This brief looks for the pressure at which Pb3Te2Se (P-3m1) has a density of 8.14 g/cm³, to within 0.03 g/cm³. The calculations use PBE and are run with CP2K 2026.2. For reference, the available settings are 0, 1, 2 and 3 GPa, and no others.

The search starts at 0 GPa, with a result of 7.80 g/cm³. A value that is too low calls for a change of setting, and pressure raises the density. The next choice is 2 GPa, with a result of 8.15 g/cm³. That is close enough to the target of 8.14 g/cm³, and the search stops here. For reference, interpolating the results gives about 1.94 GPa as the setting for exactly 8.14 g/cm³.